Using PET-OMat-S in UPET, we seek the biaxial strain in the (0001) plane for which the strain normal to the plane of CdFe3Sn (R3m) comes to -0.69 %, allowing a tolerance of 0.09 %. Runs were possible at -1.5, -0.75, +0.75 and +1.5 % and at no other settings, which limits the question to these points.

At -0.75 %, the initial run gives 0.42 %. The value so far was too high. Because a crystal that is stretched in a plane usually gets thinner across it, the next run used +1.5 %, which gave -0.85 %.

The target lies between the results at -0.75 % and +1.5 %, so the next run is at +0.75 %, between the two. It gives -0.42 %. Although the results for the adjacent settings +0.75 % and +1.5 % enclose the target of -0.69 %, both lie outside the tolerance, so the search found no suitable setting. The closest is +1.5 %, with -0.85 %, and a straight-line estimate puts the crossing at about +1.22 %.